The maximum zone-centre phonon frequency without LO shift of crystals of space group I4/mmm: a targeted search

The target is a maximum zone-centre phonon frequency without LO shift of 288.2 cm⁻¹, within 10.0 cm⁻¹, among 10 crystals of space group I4/mmm. The maximum zone-centre phonon frequency without LO shift is obtained for one candidate at a time from PET-OMat-S calculations in UPET.

The following table lists the mean nearest-neighbour distance of the candidates, taken from earlier calculations.

```
candidate  mean nearest-neighbour distance (Å)
Ni5B                                      2.07
Hf2Cu                                     2.84
Fe2CoPd                                   2.59
ThRu2Sn2                                  2.77
HfTi6N7                                   2.11
Bi2SeO2                                   2.54
Ga2Fe9Ge                                  2.48
Sc2VS4Cl2                                 2.39
Nb2CrN3                                   2.11
AlCu8                                     2.57
```

In earlier results for crystals of space group I4/mmm, the mean nearest-neighbour distance and the maximum zone-centre phonon frequency without LO shift mostly move in opposite directions: a larger mean nearest-neighbour distance goes with a lower maximum zone-centre phonon frequency without LO shift. This is used to select candidates.

1. The first crystal calculated is HfTi6N7, with the result 602.9 cm⁻¹.
2. This is too high, so a crystal with a larger mean nearest-neighbour distance is taken next: Fe2CoPd, whose mean nearest-neighbour distance is 2.59 Å. It gives 249.2 cm⁻¹.
3. A straight line through the last two results puts the target at a mean nearest-neighbour distance of about 2.54 Å. Of those left, Bi2SeO2 comes nearest (2.54 Å), and it gives 415.3 cm⁻¹.
4. A straight line through the last two results puts the target at a mean nearest-neighbour distance of about 2.58 Å. Of the remaining candidates, AlCu8 comes nearest (2.57 Å), and it gives 284.0 cm⁻¹.

The result matches the target of 288.2 cm⁻¹, so this is the crystal that was looked for.